Matching a required maximum zone-centre phonon frequency without LO shift within a set of crystals with the cubic perovskite structure that contain chlorine

Out of 10 crystals with the cubic perovskite structure that contain chlorine, the search looks for one with a maximum zone-centre phonon frequency without LO shift of 108.6 cm⁻¹ ± 4.0 cm⁻¹. Each candidate is calculated in turn with PBE in VASP.

For reference, the bulk moduli of the candidates, taken from earlier calculations, are as follows.

| candidate | bulk modulus (GPa) |
|---|---|
| CsPbCl3 | 22.10 |
| KPbCl3 | 22.17 |
| KCdCl3 | 30.83 |
| CsCaCl3 | 24.14 |
| RbCdCl3 | 30.54 |
| RbHgCl3 | 28.69 |
| CsHgCl3 | 27.97 |
| CsCdCl3 | 30.13 |
| KHgCl3 | 29.14 |
| TlHgCl3 | 29.89 |

The search draws on a tendency seen in earlier results for crystals with the cubic perovskite structure that contain chlorine, where those with a higher bulk modulus mostly also have a higher maximum zone-centre phonon frequency without LO shift.

For TlHgCl3, the first crystal calculated, the maximum zone-centre phonon frequency without LO shift is 215.8 cm⁻¹.

As the result exceeds the target, the next candidate should have a lower bulk modulus. CsPbCl3, with 22.10 GPa, yields 107.5 cm⁻¹.

The result is close enough to 108.6 cm⁻¹, so this is the crystal that was looked for. The search took two runs.